# Dependence of the volume per atom of LaYAl2O6 (R32) on strain along [0001] under uniaxial stress

The search described here concerns the strain along [0001] under uniaxial stress at which the volume per atom of LaYAl2O6 (R32) attains 10.842 Å³, allowing a deviation of 0.007 Å³. It relies on calculations with PBE, run in VASP 6.6.1. For this purpose, computations are limited to the values -1, -0.5, 0, +0.5 and +1 %.

The first run, at +1 %, gives 10.862 Å³.

The result so far is too high. The relation that stretching a crystal usually gives it more volume determines the side on which the search continues, and the calculation at 0 % yields 10.792 Å³.

The last two runs, joined by a straight line, indicate the target at roughly +0.71 %. The closest setting that can be used is +0.5 %, where the result is 10.827 Å³.

Between the neighbouring settings +0.5 % and +1 % the computed value passes through the target of 10.842 Å³, but neither calculation comes within the tolerance. The best available result is that of +0.5 %, at 10.827 Å³, while a linear estimate between the two places the target near +0.71 %.